## Screening crystals that contain aluminium by effective electron mass

Which of 12 crystals that contain aluminium has an effective electron mass of 0.15 mₑ, within 0.01 mₑ? To answer this, r2SCAN+D3(BJ) calculations in VASP were run for one candidate at a time. Before these calculations, the structures were relaxed with PBEsol. For reference, the candidates' minimum direct gaps from earlier calculations were as follows.

```
candidate          minimum direct gap (eV)
La3Al3N2O6 (Cm)                       3.02
GaAlSb2 (Pmc2_1)                      0.81
AlGa4Sb5 (I-4)                        0.77
Al5As4P (R3m)                         2.56
Al3Sb2As (I-4m2)                      1.33
Al5As3P2 (R3m)                        2.59
AlN (wurtzite)                        4.80
Al2GaSb2As (Imm2)                     0.98
Al5Sb4As (R3m)                        0.80
AlGa4As5 (I-4)                        1.29
Al2GaInSe6 (R3)                       0.94
AlBAsN (Pmc2_1)                       0.75
```

Earlier results for crystals that contain aluminium showed that those with a larger minimum direct gap mostly had a larger effective electron mass. This trend guided the choice of candidates.

The first calculation, for Al5As4P, returned 0.32 mₑ.

The result lay above the target. The next candidate, Al2GaSb2As, had a smaller minimum direct gap (0.98 eV) and gave 0.17 mₑ.

A linear estimate from the last two results placed the target near a minimum direct gap of 0.77 eV. The closest candidate left was AlGa4Sb5, at 0.77 eV, which gave 0.04 mₑ.

The result lay below the target. The next candidate, GaAlSb2, had a larger minimum direct gap (0.81 eV) and gave 0.15 mₑ.

This was the crystal sought, and the search for 0.15 mₑ ended after four runs.